Using the unnamed code at the PBEsol level, we searched for the share of Al replaced by In giving MgAl (R-3m) a lattice parameter a of 3.02 Å, within 0.02 Å. We can carry out calculations at 0, 25, 50, 75 and 100 %, and at no other settings.

Starting at 100 %, we obtain 3.33 Å. Starting from an extreme setting gave a value above the target. That leaves only the settings on one side, and 50 % comes next, at 3.19 Å. The change was in the right direction but too small, so the next run is at 25 %, giving 3.11 Å. The result moved towards the target without reaching it. Going further, to 0 %, gives 3.01 Å. This is close enough to 3.02 Å, and the search ends after four runs. For exactly 3.02 Å, interpolation between the runs suggests about 2.5 %.